We go through 12 crystals that contain aluminium one at a time, computing the Young's modulus with PET-OMAD-S in UPET, until one lands within 9.00 GPa of 250.32 GPa. For each candidate, the formation energy is already known from earlier calculations. The table collects these values.

| candidate | structure | formation energy (eV/atom) |
|---|---|---|
| Al2Ga5In3Sb10 | Pm | −0.10 |
| AlGa2As2P | I-4m2 | −0.37 |
| AlGaInAs3 | Imm2 | −0.30 |
| MgTiAl2N4 | P-6m2 | −1.20 |
| Al6As5P | Cm | −0.45 |
| Al2AsP | I-42d | −0.50 |
| Al3AsPN | Imm2 | −0.57 |
| YAlGaN3 | Cm | −1.22 |
| V3Al2WC2 | P3m1 | −0.46 |
| AlIn4Sb3As2 | R3m | −0.12 |
| HfAl3B8 | P6/mmm | −0.25 |
| ScAl6GaN8 | P1 | −1.38 |

The choice follows a trend from earlier results: in crystals that contain aluminium, the formation energy and Young's modulus mostly move in opposite directions, so a higher formation energy points to a lower Young's modulus.

We begin the search at AlGa2As2P, which yields 94.67 GPa. Since the value is too low, we try MgTiAl2N4, which has a lower formation energy (−1.20 eV/atom). Result: 226.44 GPa. A straight line through the last two results puts the target at a formation energy of about −1.35 eV/atom. Of the candidates left, ScAl6GaN8 comes nearest (−1.38 eV/atom) and gives 244.93 GPa. That settles it. This crystal is the one sought, found after three runs.